**Effective hole mass of ThTi2O6 (C2/m) as a function of strain along [001] under uniaxial stress**

Which strain along [001] under uniaxial stress gives ThTi2O6 (C2/m) an effective hole mass of 1.42 mₑ, within 0.01 mₑ? Runs with LAK in VASP settle it. The structures used here are r2SCAN relaxations. Calculations can be done at 0, +1, +2 and +3 % and at no other setting.

At 0 % the result is 1.31 mₑ. Starting at the extreme setting left a value that is too low. Every remaining setting lies on one side. The next run uses +2 % and gives 1.42 mₑ. That result is close enough to 1.42 mₑ. The search stops after two runs.